Using VASP 6.6.1 and PBEsol, the effective electron mass is calculated for candidates from a set of 11 crystals of space group P-3m1, one at a time, until a value within 0.04 mₑ of 0.61 mₑ is found.

Values of band gap for all candidates are available from earlier calculations and are given in the table.

| candidate | band gap (eV) |
|---|---|
| Ba3Nb2PbO9 | 2.1 |
| Ca3SeS2 | 1.9 |
| Hf2SnO6 | 2.6 |
| Sr2GeTe3 | 0.9 |
| K3NaSe2O8 | 3.7 |
| Na2ScInO4 | 1.3 |
| LaScO3 | 2.9 |
| Mg2HgO3 | 0.8 |
| BaCa2S3 | 1.8 |
| LuIn2BiO6 | 1.2 |
| Sr3ZrTi2O9 | 2.2 |

Selection rule, valid for crystals of space group P-3m1: a larger band gap mostly indicates a larger effective electron mass, according to earlier results.

The first candidate is Sr2GeTe3. Its effective electron mass is 0.20 mₑ.

Since the value falls short of the target, the search moves to a larger band gap. BaCa2S3, at 1.8 eV, gives 0.41 mₑ.

Assuming a linear relation between the last two points gives 2.7 eV. The remaining candidate closest to this in band gap is Hf2SnO6 (2.6 eV). Its value is 0.59 mₑ.

The search is complete: the crystal sought has been identified after three runs.